# Determination of the biaxial strain in the (001) plane that yields a prescribed band gap in Y4Sc2GaInN8 (Cm)

For Y4Sc2GaInN8 (Cm), the biaxial strain in the (001) plane giving a band gap of 1.097 eV within 0.010 eV is searched for, using r2SCAN as implemented in VASP. The calculations were carried out on structures that had already been relaxed with PBEsol. The settings considered here are restricted to -3.6, -2.4, -1.2 and 0 %.

The search is begun at 0 %, where 1.208 eV is found. Since the result at the outermost setting already exceeded the target, only settings on one side were left. The calculation was then repeated with -2.4 %, which gave 1.092 eV. This lies within the tolerance, and the search was concluded after two runs.